Using the unnamed code with PBE, the search determines the thickness of a film with (100) faces at which the ionisation energy of In2SbAs (P-4m2) equals 4.635 eV, within a tolerance of 0.004 eV. The available settings are 6.8, 11.4, 15.9 and 20.4 Å, and runs at any other setting are not possible.

Starting at 20.4 Å, the workflow obtains 4.556 eV. With the starting setting at the edge of what is available and its result below the target, the search can only proceed in one direction. It moves to 15.9 Å, where the calculation returns 4.563 eV. The value approached the target but did not reach it, so the next run is made further along, at 11.4 Å, giving 4.581 eV. The last step moved the value in the right direction but not far enough, so the next run goes further, to 6.8 Å, and gives 4.638 eV. The value is close enough to the target, and the workflow ends the search at this point.